Si5Ge3Sn2 (R3m): finding the biaxial strain in the (0001) plane that gives a chosen strain normal to the plane

I looked for the biaxial strain in the (0001) plane at which the strain normal to the plane of Si5Ge3Sn2 (R3m) hits 0.506 % (tolerance 0.100 %), using GFN1-xTB in tblite 0.8.0. Runs are only available at -1.5, -0.75, +0.75 and +1.5 %.

Starting at +1.5 %: -0.931 %. A crystal that is stretched in a plane usually gets thinner across it. With the current value too low, that points to -0.75 %, and the run there gives 0.543 %. That is within the tolerance, so the search stops here. Between the runs, exactly 0.506 % corresponds to about -0.694 % by interpolation.